### Searching crystals of four elements for a target density

This page records a search among 10 crystals of four elements for a density of 8.6 g/cm³, with a tolerance of 0.2 g/cm³. Each candidate is calculated in turn with PBE in VASP 6.6.1. The table below gives the mean atomic mass of each candidate, which is already known.

| candidate | mean atomic mass (u) |
|---|---|
| Li2ZrNiO4 (C2/m) | 28.47 |
| ZnPb2Se2S (Cm) | 111.63 |
| Li2TiMoO6 (P4/mmm) | 25.37 |
| ZrMnInAu (P4mm) | 114.49 |
| NaScBi2P2 (Pm) | 91.31 |
| MgCo2CuN (P4/mmm) | 43.94 |
| Cd2SnTe2Se (Imm2) | 112.95 |
| BeCd2HgS4 (Pm) | 70.33 |
| MgCd2Ag4Sn (R-3m) | 99.91 |
| Cd3CoAgAu3 (P4mm) | 136.87 |

Among crystals of four elements, a higher mean atomic mass has mostly gone with a higher density in earlier results. We use this to choose the next candidate.

Starting with ZnPb2Se2S, the result is 6.5 g/cm³.

Since the value is too low, a crystal with a higher mean atomic mass comes next. That is Cd3CoAgAu3, at 136.87 u, and it yields 12.5 g/cm³.

The last two results, taken on a straight line, reach the target at a mean atomic mass of approximately 120.46 u. The candidate closest to this value is ZrMnInAu (114.49 u), for which the result is 9.9 g/cm³.

This is above the target, so we move to a crystal with a lower mean atomic mass, namely Cd2SnTe2Se (112.95 u), which gives 6.6 g/cm³.

We have stopped the search here. The closest value we found was 9.9 g/cm³, for ZrMnInAu, whereas the results to date and the guiding rule put the mean atomic mass of the wanted crystal between 112.95 u and 114.49 u. None of the candidates not yet tried lies within that window.